We look for the strain along [100] under uniaxial stress at which the mean nearest-neighbour distance of In2PbP2 (Cmcm) reaches 2.5679 Å, within 0.0005 Å, and answer this with PBEsol calculations in Quantum ESPRESSO. We restrict the search to -1.6, -0.8, 0, +0.8 and +1.6 %, since the setup allows runs at these settings only.

We start at 0 % and get 2.5727 Å. The last run leaves the value too high. It is known that stretching a crystal usually moves its atoms apart. Accordingly, the next run takes -1.6 %, giving 2.5679 Å. The result matches 2.5679 Å within the tolerance, and the search stops after two runs.